This search covers 12 crystals that contain carbon. The aim is a band gap of 2.8 eV, with a tolerance of 0.4 eV, and the band gap is computed with evGW0@r2SCAN in VASP for one candidate at a time. We did not relax the structures with the same method. They had been relaxed with r2SCAN+rVV10 before these calculations.

The candidates and their known mean atomic mass are listed in the table.

| candidate | structure | mean atomic mass (u) |
|---|---|---|
| Te2C | Pa-3 | 89.07 |
| Se2C | rutile | 56.65 |
| Te2C | Pbcn | 89.07 |
| SiGe4C3 | Pmm2 | 44.33 |
| Se2C | Pna2_1 | 56.65 |
| CO2 | Cmce | 14.67 |
| CO2 | R-3c | 14.67 |
| Se2C | Pa-3 | 56.65 |
| CO2 | rutile | 14.67 |
| Se2C | Pnma | 56.65 |
| CO2 | P4_2/mnm | 14.67 |
| GeC | P6_3/mmc | 42.32 |

Among crystals that contain carbon, a higher mean atomic mass has mostly gone together with a smaller band gap in earlier results. That trend helps decide which candidate to try next.

For the first candidate, Se2C (Pa-3), the result is 4.7 eV. The target lies lower, so we went to a crystal with a higher mean atomic mass: Te2C (Pa-3), at 89.07 u, which gives 2.6 eV. That matches the target of 2.8 eV within the tolerance, and the search ends after two runs.